The question is simple: for which pressure does the mean nearest-neighbour distance of MgPbS2 (R3m) come to 2.4823 Å, within a margin of 0.0050 Å? Calculations with LDA in VASP 6.6.1 supply the answer. The choice is limited, as the calculations can be carried out only at 0, 2, 4, 6 and 8 GPa.

Starting at 0 GPa, we obtain 2.5131 Å.

At this point the value is too high. It is well established that pressure usually brings the atoms closer together, so 4 GPa is the sensible next step. It gives 2.4559 Å.

A linear estimate from the last two runs points to roughly 2.2 GPa, so the next run is at 2 GPa, the nearest available, giving 2.4823 Å.

That lies within the tolerance, and no further runs are needed.